Which of these 10 crystals that contain nitrogen has a minimum direct gap of 6.437 eV, within 0.200 eV? The minimum direct gap is calculated with PBE0 in VASP 6.6.1, one candidate at a time. Before these calculations, all structures had been relaxed with PBE. To guide the choice, the mean atomic mass is known for all candidates:

| candidate | mean atomic mass (u) |
|---|---|
| Ge3Sn3N8 (P-6) | 49.01 |
| YScN2 (P4/mmm) | 40.47 |
| Si3Ge3N8 (P-6) | 29.59 |
| Mg3N2O8 (P2_1/c) | 17.61 |
| YSc2N3 (Immm) | 36.81 |
| Al5BN6 (R3) | 19.15 |
| Sc2GaN3 (I4/mmm) | 33.61 |
| ScAlGaN3 (P3m1) | 30.61 |
| YAl2BN4 (Pm) | 26.21 |
| Al3Ga2InN6 (P3m1) | 34.94 |

Earlier results for crystals that contain nitrogen show that those with a higher mean atomic mass mostly have a smaller minimum direct gap, which helps guide the choice.

Starting with Ge3Sn3N8, the calculation gives 2.556 eV. That is too low, so the next candidate has a lower mean atomic mass: ScAlGaN3, with 30.61 u. It gives 4.048 eV. Too low. Moving to a lower mean atomic mass, the next choice is Al5BN6 (19.15 u), which yields 6.383 eV. This crystal is within the tolerance, and the search is complete.